Crystals that contain aluminium: identification of a crystal with a specified shear modulus

A crystal with a shear modulus of 40.2 GPa (tolerance 1.0 GPa) is sought among 8 crystals that contain aluminium. Each candidate is calculated in turn, using LDA in ABINIT. Earlier calculations give the formation energy of all candidates. They are collected in the following table.

| candidate | structure | formation energy (eV/atom) |
|---|---|---|
| NbAlO4 | Cmmm | -3.16 |
| ScAl2N3 | I-4m2 | -1.74 |
| Al2BAsP2 | I-4m2 | -0.25 |
| Al2GaAsP2 | I-4m2 | -0.49 |
| Al2SbAs | P-4m2 | -0.28 |
| Al2InAsP2 | I-4m2 | -0.42 |
| Al3SbAs2 | I-4m2 | -0.34 |
| Al3As2P | I-4m2 | -0.51 |

In earlier results for crystals that contain aluminium, the shear modulus is mostly lower where the formation energy is higher. This was taken as a guide for the search among crystals that contain aluminium. Starting with Al2SbAs, a shear modulus of 35.2 GPa is obtained. Since the result is too low, Al2InAsP2 follows, its formation energy being lower at -0.42 eV/atom. It gives 40.7 GPa. This result meets the target of 40.2 GPa, so the crystal sought has been found, after two runs.